### Finding a crystal with a chosen isotopically pure lattice thermal conductivity at 300 K among crystals that contain selenium

We search 10 crystals that contain selenium for an isotopically pure lattice thermal conductivity at 300 K of 265.93 W/(m K). The tolerance is 0.40 W/(m K). Candidates are calculated one at a time with PET-OMat-S in UPET 0.3.1.

The following table lists the Debye temperature of the candidates. All values come from earlier calculations.

```
candidate           elastic Debye temperature (K)
Cd2TeSe (P-4m2)                               169
MgCd5Te4Se2 (P3m1)                            166
Ga2Se2S (Imm2)                                242
CdSe (wurtzite)                               186
Al4CdAs4Se (R3m)                              329
Na6SeS2 (I4/mmm)                              299
BeSe (zinc blende)                            452
MgGa2Se4 (I-42m)                              236
InCuSe2 (I-42d)                               219
MgZn2SeS2 (P3m1)                              306
```

The trend holds within crystals that contain selenium. Earlier results link a higher Debye temperature to a higher isotopically pure lattice thermal conductivity at 300 K in most cases. So the Debye temperature guides the choice. We start with InCuSe2. The result is 5.54 W/(m K). Too low. The next choice is BeSe, whose Debye temperature is higher, at 452 K. Its result is 265.74 W/(m K). This is the crystal we were looking for. Its result matches the target, 265.93 W/(m K).